We seek the biaxial strain in the (100) plane at which FeNiW2O8 (P2) has a density of 8.13 g/cm³ (tolerance 0.01 g/cm³). The density is calculated with PBEsol, using VASP. Restrict the search to -3.6, -2.4, -1.2 and 0 %, since these are the only settings at which runs can be carried out.

Run 1 at 0 %: 7.95 g/cm³. The current result is too low. Given that stretching a crystal usually lowers its density, -1.2 % is the sensible next choice, and it yields 8.03 g/cm³. A straight line through the two latest results meets the target near -2.7 %, so the next run is at -2.4 %: 8.12 g/cm³. The result agrees with the target of 8.13 g/cm³ within the tolerance, so no further runs are needed.